## Finding the biaxial strain in the (11-20) plane that gives CrAuTe2 (P-3m1) a chosen volume per atom

The biaxial strain in the (11-20) plane is varied until the volume per atom of CrAuTe2 (P-3m1), calculated with PBE in VASP 6.6.1, lies within 0.030 Å³ of 24.203 Å³. Calculations are available only at -2, -1, 0, +1 and +2 %.

Starting at -2 %, the value is 23.528 Å³. -1 % comes next and gives 23.694 Å³. It was chosen because the value so far is too low and stretching a crystal usually gives it more volume. By a straight line through the last two points the target lies at about +2.1 %. The run at +2 %, nearest to it, gives 24.217 Å³. This meets the target of 24.203 Å³ within the tolerance after three runs.

The following table gives every run in the sequence in which it was carried out.

| strain (%) | volume per atom (Å³) |
|---|---|
| -2 | 23.528 |
| -1 | 23.694 |
| 2 | 24.217 |